# Setting the band gap of Al2O3 (R-3c) by varying the biaxial strain in the (0001) plane

We search for the biaxial strain in the (0001) plane that sets the band gap of Al2O3 (R-3c) to 7.930 eV within 0.040 eV. Each run uses PBE0@PBE in GPAW. We used structures relaxed previously with PBE. Calculations are available only at -1.5, -0.75, 0, +0.75 and +1.5 %.

The initial setting is 0 %. It yields 8.389 eV.

The result lies above the target. A second run at -0.75 % is needed to find the direction. It yields 8.568 eV.

The last two runs define a straight line. This line meets the target at about +1.92 %. We use +1.5 %, the nearest available setting, and obtain 7.914 eV.

This is within the tolerance, so no further run is needed.

The table below gives every run in chronological order.

| strain (%) | band gap (eV) |
|---|---|
| 0 | 8.389 |
| -0.75 | 8.568 |
| 1.5 | 7.914 |